We have 10 crystals that contain tin. We look for one with an effective hole mass of 0.97 mₑ, within 0.07 mₑ. Each candidate is calculated separately with GLLB-SC, using GPAW. Structure relaxation was done earlier, with rev-vdW-DF2. Each candidate's minimum direct gap is known from earlier calculations and is shown in the table.

| candidate | structure | minimum direct gap (eV) |
|---|---|---|
| CaSnCl4 | P4/nmm | 5.0 |
| SnPbO3 | P4mm | 3.9 |
| Sn2SeS | P2_1/m | 1.3 |
| Sn2SeS3 | P3m1 | 1.8 |
| GeSnSe2 | Pmn2_1 | 1.3 |
| Ge3SnTeSe3 | Pm | 1.0 |
| ZnSnSe2 | R3m | 1.3 |
| PtSnSe3S | C2/m | 1.0 |
| GeSnSb4Te8 | C2/m | 0.3 |
| Sn3PbO4 | Cm | 2.7 |

To choose, we look at earlier results for crystals that contain tin. There, a larger effective hole mass mostly goes with a larger minimum direct gap. The first candidate is PtSnSe3S. Its effective hole mass comes out as 0.34 mₑ. This is too low. So we pick a crystal with a larger minimum direct gap: Sn2SeS3, with 1.8 eV. It gives 0.61 mₑ. A straight line through the last two results puts the target at a minimum direct gap of about 2.9 eV. Of the crystals left, Sn3PbO4 comes nearest, with 2.7 eV. It gives 1.89 mₑ. After three runs, the search ends without a match for 0.97 mₑ. The minimum direct gap we need lies between 1.8 eV and 2.7 eV. This follows from the results and the rule that guided the search. No untried candidate lies in that window. The closest value we found was 0.61 mₑ, for Sn2SeS3.